Using PET-OMAD-S in UPET, I compute the volume per atom of one candidate after another among 11 crystals that contain lead until one is at 41.7 Å³ to within 0.6 Å³. Known beforehand for all candidates: the mean atomic mass, as follows.

| candidate | structure | mean atomic mass (u) |
|---|---|---|
| ZrSnPb2O6 | Imm2 | 72 |
| Pb4TeSe2S | C2/m | 143 |
| SnPb3O8 | Immm | 72 |
| SnPb3Se4 | R3m | 132 |
| TiSnPb2O6 | R3m | 68 |
| PbTe | P6_3/mmc | 167 |
| Rh3Pb2S2 | R-3m | 112 |
| Ag2PbPBr | Cmmm | 107 |
| Ca4SnPbO8 | P2/m | 44 |
| Pb3TeSeS | P3m1 | 143 |
| Si3Pb3N8 | P-6 | 58 |

From what I have seen before for crystals that contain lead, the mean atomic mass and the volume per atom tend to rise together. I pick candidates on that basis.

I started with Si3Pb3N8 and got 13.6 Å³. Below target. Next candidate: PbTe, mean atomic mass 167 u, which is higher. It gives 41.4 Å³. PbTe comes out at 41.4 Å³, which meets the target of 41.7 Å³.